# Target maximum zone-centre phonon frequency without LO shift: a search over crystals that contain palladium

The aim is to find, among 14 crystals that contain palladium, one with a maximum zone-centre phonon frequency without LO shift of 207.6 cm⁻¹ ± 10.0 cm⁻¹. Candidates are calculated one by one with PBEsol in Quantum ESPRESSO 7.5. The table below lists the mean nearest-neighbour distance of each candidate from earlier calculations.

```
candidate     structure  mean nearest-neighbour distance (Å)
CdPdF6              R-3                               1.9635
Li2PdSb           F-43m                               2.7252
ScPdP      half-Heusler                               2.5652
In2Pd      antifluorite                               2.7483
LaPd3        Cu3Au type                               2.9381
CdPd            WC type                               2.7880
PdTe          NiAs type                               2.7918
PdGe2          fluorite                               2.5897
PdTe2         CdI2 type                               2.7094
Ni2Pd             P-3m1                               2.4748
PdSb          NiAs type                               2.7425
Ni3Pd          P6_3/mmc                               2.4809
Li2AlPd           F-43m                               2.6133
TiPdSi             Pnma                               2.4700
```

Among crystals that contain palladium, earlier results link a larger mean nearest-neighbour distance to a lower maximum zone-centre phonon frequency without LO shift in most cases. We use this to choose.

PdTe is calculated first. The maximum zone-centre phonon frequency without LO shift is 186.3 cm⁻¹. This is too low. A crystal with a smaller mean nearest-neighbour distance is next: In2Pd, with 2.7483 Å. It gives 154.9 cm⁻¹. Contrary to the rule of thumb, the result for In2Pd moved away from the target. The mean nearest-neighbour distance is not the only factor here. We go on. To bring the value up, a crystal with a smaller mean nearest-neighbour distance is chosen. This is Li2AlPd (2.6133 Å), which gives 439.4 cm⁻¹. A linear estimate from the last two results gives a mean nearest-neighbour distance of about 2.7233 Å. The closest remaining candidate is Li2PdSb (2.7252 Å), which gives 367.3 cm⁻¹. The value is above the target, so we pick a larger mean nearest-neighbour distance. PdSb has 2.7425 Å and gives 206.1 cm⁻¹. That is within the tolerance, so this crystal is the one sought. The search took five runs.